Using CP2K 2026.2 and PBE, the effective electron mass of 13 crystals that contain phosphorus is calculated candidate by candidate until one reaches 0.322 mₑ within 0.020 mₑ. All geometries come from an earlier relaxation with LDA. The band gap of each candidate is known from earlier calculations and is listed in the table below.

```
candidate        structure  band gap (eV)
Cs2Zn2B2AsP3O16         P1           4.53
AlIn2AsP2             Imm2           1.19
LuZn3As2P            P-6m2           0.77
CsZnBAsPO8              P1           4.11
Al2AsP                 R3m           1.31
LaPO4                 Cmcm           4.24
Al5SbAs3P              R3m           0.40
Ga2AsP                  Pm           1.20
GaIn5P6                 Pm           0.78
Cs2Zn2B2As3PO16         P1           3.89
GaIn2AsP2             Imm2           0.70
Al2Ga2In3P7            R3m           1.06
In2BAsP2              Imm2           0.30
```

Earlier results for crystals that contain phosphorus show that those with a larger band gap mostly have a larger effective electron mass. This guides the choice of the next candidate. The first candidate is Cs2Zn2B2AsP3O16, whose effective electron mass comes out as 0.760 mₑ. To bring the result down, the search picks a crystal with a smaller band gap: Al2AsP (1.31 eV). It gives 0.319 mₑ. This is the crystal we were looking for, so the search ends.